This entry documents a search for the biaxial strain in the (001) plane at which C (diamond) attains a mean nearest-neighbour distance of 1.5566 Å (tolerance 0.0007 Å), using PBE in VASP 6.6.1. Results exist for the settings -0.5, 0, +0.5 and +1 % only. Intermediate settings were not computed.

The run at −0.5 %, the first of the series, gives 1.5428 Å. As stretching a crystal usually moves its atoms apart, and the value obtained so far was too low, the search continued with +0.5 %. The result was 1.5519 Å. From the last two points, a linear estimate puts the target at roughly +1.02 %. The nearest setting is +1 %, where the result is 1.5565 Å. With this result the target of 1.5566 Å is met within the tolerance, and the search ends.